## Selecting from crystals that contain aluminium by effective hole mass

The task: find which of 10 crystals that contain aluminium reaches an effective hole mass of 0.32 mₑ, within 0.03 mₑ, calculating one candidate at a time with SCAN in VASP.

Earlier calculations supply the following values of minimum direct gap:

| candidate | structure | minimum direct gap (eV) |
|---|---|---|
| AlSb | zinc blende | 1.8 |
| LaLuAl2O6 | P-3m1 | 4.3 |
| LuScAl2S6 | P2_1/c | 1.5 |
| SrZrAl2O6 | I-42m | 3.2 |
| AlInSe3 | Cm | 1.4 |
| InAlSb2 | P-4m2 | 0.7 |
| AlInAs2 | P-4m2 | 1.1 |
| Al2InSb3 | I-4m2 | 1.0 |
| InAlN2 | P3m1 | 1.3 |
| YAlN2 | R-3m | 2.5 |

The choice is guided by earlier results for crystals that contain aluminium: where the minimum direct gap is larger, the effective hole mass is mostly larger as well. For Al2InSb3, the first candidate, the effective hole mass is 0.14 mₑ. That is too low, so a crystal with a larger minimum direct gap comes next: InAlN2, with 1.3 eV. It gives 0.49 mₑ. Linear estimate from the last two results: a minimum direct gap of about 1.2 eV. Next is AlInAs2, nearest at 1.1 eV, giving 0.16 mₑ. After three runs, the search ends without a match. The minimum direct gap sought lies between 1.1 eV and 1.3 eV, and none of the remaining candidates has a value there. The nearest was AlInAs2's, at 0.16 mₑ.